### Finding the strain along [11-20] under uniaxial stress that gives FeCu2Se2S (P3m1) the right mean nearest-neighbour distance

The question is which strain along [11-20] under uniaxial stress gives FeCu2Se2S (P3m1) a mean nearest-neighbour distance of 2.3243 Å, within a tolerance of 0.0004 Å. Each step is a calculation with PET-OMat-S, carried out in UPET. Runs are available at -1, 0, +1 and +2 % and at no other settings.

A first calculation at 0 % yields 2.3284 Å. So far the result is too high. Physics offers a guide here: stretching a crystal usually moves its atoms apart. Following that hint, the next run uses −1 % and yields 2.3241 Å. This result is close enough to the target of 2.3243 Å, and the search stops.